You wanted to know what pressure brings the density of HfRh3 (Cu3Au type) to 13.54 g/cm³, give or take 0.05 g/cm³. I ran rSCAN calculations in VASP to find out. The set-up only allows runs at 0, 5, 10, 15 and 20 GPa, so I can't check any intermediate values.

To begin with I did a run at 5 GPa and got 13.81 g/cm³. So far the value had come out too high. As pressure raises the density, the sensible next step was 0 GPa, and that run gave 13.54 g/cm³. This meets the target of 13.54 g/cm³. The answer is therefore 0 GPa, with 13.54 g/cm³, found in two runs.